The question is at which biaxial strain in the (0001) plane the density of SiGeSn2 (R3m) reaches 4.75 g/cm³, within 0.01 g/cm³. Calculations with PET-OMat-S in UPET provide the answer. Calculations are available only at 0, +1.2, +2.4 and +3.6 %, so the search is confined to these settings.

The search begins at 0 %, where the value is 4.84 g/cm³. It is known that stretching a crystal usually lowers its density. As the result so far was too high, the search continued with +2.4 %, yielding 4.66 g/cm³. According to a linear estimate from the last two runs, the target lies near +1.2 %. At +1.2 %, the nearest setting available, the calculation yields 4.75 g/cm³. That result falls within the tolerance, which brought the search to an end.